### Locating the biaxial strain in the (001) plane at which Cu2ZnSnS4 (I-4) attains a target strain normal to the plane

This search seeks the biaxial strain in the (001) plane for which Cu2ZnSnS4 (I-4) has a strain normal to the plane of −2.212 %, with a tolerance of 0.200 %. Each run is a PBEsol calculation performed in SIESTA. Within this study, a crystal can be evaluated at -1.6, -0.8, +0.8 and +1.6 % only.

The first run, at −1.6 %, gives 2.135 %.

The result up to this point is too high. Given that a crystal that is stretched in a plane usually gets thinner across it, the setting −0.8 % is examined next. It gives 1.071 %.

A straight line through the last two results reaches the target at about +1.67 %. The nearest available setting, +1.6 %, gives −2.172 %.

The result lies within the tolerance, so the search is concluded.

All runs of this study are tabulated below in the order of their execution.

| strain (%) | normal strain (%) |
|---|---|
| −1.6 | 2.135 |
| −0.8 | 1.071 |
| 1.6 | −2.172 |